# How the biaxial strain in the (001) plane changes the maximum zone-centre phonon frequency without LO shift of HfN (rock salt)

The target is a maximum zone-centre phonon frequency without LO shift of 526.3 cm⁻¹ for HfN (rock salt). A deviation of up to 2.0 cm⁻¹ is acceptable. We change the biaxial strain in the (001) plane and calculate with PBEsol in VASP 6.6.1. Only the following settings can be chosen for a run: -1.5, -1, -0.5 and 0 %.

At 0 %, the first calculation yields 511.0 cm⁻¹. A result that is too low at the outermost setting leaves only one direction open. The subsequent run therefore used -1 %, for which the value was 541.0 cm⁻¹.

Let us use a straight line through the last two results. It suggests about -0.51 %. The closest setting we can run is -0.5 %. The result there is 525.8 cm⁻¹. That is what we wanted. The target of 526.3 cm⁻¹ is reached within the tolerance, and the search ends after three runs.

The table below lists every run described above, in the order in which it was made.

| strain (%) | max. phonon at Γ, no LO shift (cm⁻¹) |
|---|---|
| 0 | 511.0 |
| -1 | 541.0 |
| -0.5 | 525.8 |